### Step by step: setting the volume per atom of Si7Ge (P-43m) with the biaxial strain in the (001) plane

We look for the biaxial strain in the (001) plane at which Si7Ge (P-43m) has a volume per atom of 20.137 Å³. A result within 0.030 Å³ of this counts as a match. All runs use PBEsol in Quantum ESPRESSO. Before we look for an answer, keep in mind that calculations can only be run at a fixed set of settings, namely -2.25, -1.5, -0.75 and 0 %.

The first run, at 0 %, gives 20.322 Å³. At this point the result is too high. Here a basic fact helps us: stretching a crystal usually gives it more volume. Following it, we choose -1.5 % for the next run and obtain 19.951 Å³.

If we draw a straight line through the last two results, it meets the target at roughly -0.75 %. We take the closest available setting, -0.75 %, and get 20.138 Å³. We have reached 20.137 Å³ within the tolerance, and the search ends here.